It is asked which of 13 crystals that contain silver has a Debye temperature of 316.40 K, within 7.00 K. The Debye temperature is calculated with PET-OMAD-S in UPET 0.3.1 for one candidate at a time.

For each candidate, the volume per atom has already been calculated. The values are given below.

```
candidate      structure  volume per atom (Å³)
In2Ag3Au3          P-6m2                  17.8
Cu2AgSn               Pm                  15.3
AlCuAg              C2/m                  14.3
AgMo              P4/nmm                  16.2
Al2CuAg              R3m                  15.0
CuAg11Sn4           Fmm2                  17.8
MgScAg2          Heusler                  18.4
Cu2AgRu             P3m1                  13.3
NaAgHgTe2          P-4m2                  29.7
Cs2AgBiBr6         Fm-3m                  35.0
BaAgAs             P-6m2                  27.1
Mg2AgAuSb2         P-4m2                  22.5
AlCuAg      half-Heusler                  16.5
```

In earlier results for crystals that contain silver, the Debye temperature mostly falls as the volume per atom rises, a larger volume per atom going with a lower Debye temperature. This trend guides the selection.

The calculation is first performed for Cs2AgBiBr6, yielding a Debye temperature of 138.56 K. The value is too low. The next candidate is therefore AgMo, whose volume per atom is smaller, at 16.2 Å³, and for which 281.74 K is obtained. Since the value falls short of the target, a candidate with a smaller volume per atom is chosen, namely Cu2AgRu (13.3 Å³). The calculation yields 314.24 K. The result lies within the tolerance of the target, so this is the crystal that was looked for, and the search is concluded after three runs.